Target: mean nearest-neighbour distance of 2.45 Å ± 0.03 Å among 14 crystals of space group Imma. Candidates are calculated one by one with PET-OMat-S+D3(BJ) in UPET 0.3.1. Known mean atomic mass of each candidate:

```
candidate,mean atomic mass (u)
TiSnS4,49.1
Na2GaNiF7,27.9
Na2AlNiF7,24.1
ZrHfSi2S2,65.0
SrZrO3,45.4
Hf2GeN4,69.4
LiBiTeO6,48.8
Ge2SiN4,32.8
Ca3GeS,45.0
YAlSe3,70.6
HfSnS4,70.9
Sr3SiO,61.4
ZnAlGaO4,32.3
BaPbO3,78.5
```

Earlier results for crystals of space group Imma show that those with a higher mean atomic mass mostly have a larger mean nearest-neighbour distance. This guides the choice of the next candidate.

The first candidate is SrZrO3. Its mean nearest-neighbour distance comes out as 2.18 Å. The result is too low. Moving to a higher mean atomic mass, Sr3SiO at 61.4 u gives 2.65 Å. Drawing a straight line through the last two results gives about 54.6 u for the mean atomic mass. Of those left, TiSnS4 (49.1 u) is nearest: 2.46 Å. This crystal is the one that was looked for, and the search ends.